At what biaxial strain in the (0001) plane does the volume per atom of AlGa3In2Sb6 (P3m1) come to 31.55 Å³, within 0.04 Å³? To find out, we ran r2SCAN calculations in VASP 6.6.1 at several settings. The settings open to us are -0.5, 0, +0.5 and +1 %, and no runs are possible in between.

Starting from 0 %, the result is 31.05 Å³.

Our current value is too low. Physics points the way here: stretching a crystal usually gives it more volume. Following that, we moved to +1 % and obtained 31.52 Å³.

The result is within the tolerance, which completes the search after two runs.